This search covers 12 crystals of four elements. The target isotopically pure lattice thermal conductivity at 300 K is 30.92 W/(m K), within 3.00 W/(m K). Candidates are calculated one after the other with PET-MAD-S 1.6 in UPET. For each candidate, earlier calculations provide the Debye temperature. These values are listed below.

| candidate | elastic Debye temperature (K) |
|---|---|
| Al3GaInN5 (R3m) | 672.64 |
| Ga4SbAsP2 (Pmm2) | 337.67 |
| Al2GaSbAs2 (P3m1) | 319.89 |
| Al2GaIn2P5 (R3m) | 378.64 |
| Ba2ZrTiO6 (Fm-3m) | 566.78 |
| Rb2Mg2SbP (P4mm) | 243.33 |
| CdHgSeS (Pmm2) | 163.61 |
| B5SbAsP3 (R3m) | 756.65 |
| Cu2AgSbSe4 (I-42m) | 190.14 |
| LuScInN3 (I4mm) | 559.90 |
| GaInSbAs (P3m1) | 245.68 |
| Al2GaIn2As5 (R3m) | 295.01 |

Earlier data on crystals of four elements: Debye temperature and isotopically pure lattice thermal conductivity at 300 K mostly rise together. So a higher Debye temperature points to a higher isotopically pure lattice thermal conductivity at 300 K. This guides the selection. Start with Al2GaIn2As5. The run gives 18.76 W/(m K). The last result is too low, so the search moves to a higher Debye temperature. Ga4SbAsP2 (337.67 K) gives 26.74 W/(m K). A straight line through the last two results puts the target at a Debye temperature of about 360.02 K. Closest among those left is Al2GaIn2P5 (378.64 K), which gives 31.59 W/(m K). The result is within the tolerance. This crystal is the answer. The search took three runs.